The pressure is sought at which Cu2ZnSnSe4 (I-42m) has a density of 6.5 g/cm³ (tolerance 0.1 g/cm³). Runs are done with PBE in the unnamed plane-wave code. Calculations are restricted to the settings 0, 3, 15 and 30 GPa.

A first run at 0 GPa gives a value of 5.4 g/cm³. Status: the value is too low. It is known that pressure raises the density. Setting 3 GPa lies on the side this indicates, and its result is 5.7 g/cm³. By a linear estimate the target lies at about 11.0 GPa. The nearest setting, 15 GPa, is run next and gives 6.5 g/cm³. This is within tolerance of the target, and the search ends.